Finding the pressure that gives Si5Ge (Pmma) a chosen band gap

We want to find the pressure at which Si5Ge (Pmma) has a band gap of 0.501 eV, give or take 0.004 eV. To get there we run PBE calculations in GPAW 26.7.0. The settings we can run are 0, 1.5, 3 and 4.5 GPa, and those are the only ones available to us.

The first run is at 0 GPa, and it gives 0.583 eV. Starting at the edge of the available settings gave a value above what we want. Nothing lies past that edge, so the search can only continue inward, with 3 GPa. That run gives 0.527 eV.

The linear estimate from the last two runs is about 4.4 GPa. We take 4.5 GPa, the nearest setting we have, which gives 0.501 eV. That falls within the tolerance, so we are done.